The aim here is to find the biaxial strain in the (10-10) plane at which PtS2 (CdI2 type) has a minimum direct gap of 0.648 eV, within 0.004 eV. The calculations use rVV10 in Quantum ESPRESSO 7.5. We only have calculations at 0, +1, +2 and +3 %, so those are the settings to choose from.

Starting at 0 %, we get 0.673 eV. An extreme setting was tried first. The value there is too high. Only one direction is left open. Setting +1 % is run next. It yields 0.645 eV. It is within the tolerance, so the search is done after two runs.